The aim is to establish, by PET-OMat-S calculations in UPET 0.3.1, the biaxial strain in the (11-20) plane at which the volume per atom of MgAl2C2 (P-3m1) equals 11.558 Å³ to within 0.030 Å³. Runs are limited to -1.6, -0.8, 0, +0.8 and +1.6 %, and no intermediate settings are available.

The initial run was made at -0.8 % and gave 11.388 Å³. With the current result too low, the search moves to 0 %, because stretching a crystal usually gives it more volume. The new value is 11.543 Å³. This meets the target of 11.558 Å³ within tolerance. The search is complete after two runs.